## Search among crystals of space group P-42_1m for a target minimum direct gap

Among 9 crystals of space group P-42_1m, one with a minimum direct gap of 1.78 eV (tolerance 0.10 eV) is sought. Each candidate is calculated in turn at the HSE06@PBE level in GPAW 26.7.0. The calculations were performed on structures previously relaxed with r2SCAN.

The mean atomic mass of each candidate is already known and is listed below.

```
candidate   mean atomic mass (u)
BaTeS2                        82
SiGeO4                        27
BaSe3                         94
WSe3                         105
ZrHfO4                        56
GeSnO4                        43
Sr2MgGe2O7                    38
MgTaNbO6                      44
HfSnO4                        60
```

Earlier results for crystals of space group P-42_1m show that those with a higher mean atomic mass mostly have a smaller minimum direct gap. This guides the choice of candidates. The search starts with ZrHfO4, which gives 5.70 eV. Above target. Next is WSe3, with a higher mean atomic mass (105 u). Result: 1.76 eV. The crystal therefore matches the target, and no further candidates are needed.